Looking through films with (11-20) faces for a crystal of the right surface energy

Here the search is over 15 films with (11-20) faces for a surface energy of 1.02 J/m², allowing 0.09 J/m². The calculations are done one at a time with PET-MAD-S 1.6 in UPET. Here is the mean nearest-neighbour distance for each candidate, taken from earlier calculations:

| candidate | crystal structure | film | mean nearest-neighbour distance (Å) |
|---|---|---|---|
| MgB2(11-20) | P6/mmm | 7.7 Å | 1.912 |
| Sn2SeS(11-20) | R-3m | 8.3 Å | 2.670 |
| TaWN2(11-20) | P-6m2 | 7.2 Å | 2.114 |
| HfMoN2(11-20) | P-6m2 | 7.4 Å | 2.118 |
| PdBi(11-20) | NiAs type | 4.3 Å | 2.694 |
| AlInAsP(11-20) | R3m | 8.1 Å | 2.428 |
| ZrC(11-20) | R3m | 9.9 Å | 2.202 |
| PbSbAsO6(11-20) | P312 | 10.4 Å | 1.900 |
| GaAlAs2(11-20) | P3m1 | 12.0 Å | 2.433 |
| Cd3HgTe3Se(11-20) | R3m | 9.1 Å | 2.729 |
| Al4GaSbAs4(11-20) | R3m | 6.1 Å | 2.455 |
| Si4GeC(11-20) | P3m1 | 5.5 Å | 2.101 |
| Al3CuAg(11-20) | P3m1 | 8.4 Å | 2.530 |
| ScCu2N2Cl(11-20) | P-6m2 | 4.8 Å | 1.987 |
| WMoB4(11-20) | R3m | 6.0 Å | 1.879 |

Earlier results show that, for films with (11-20) faces, those with a larger mean nearest-neighbour distance mostly have a lower surface energy. The choice of candidates follows this.

The first candidate, PdBi(11-20), gives 0.64 J/m². Since the result is too low, I moved to a crystal with a smaller mean nearest-neighbour distance, namely Al3CuAg(11-20) (2.530 Å), which gives 1.01 J/m². This crystal matches the target within tolerance, which ends the search.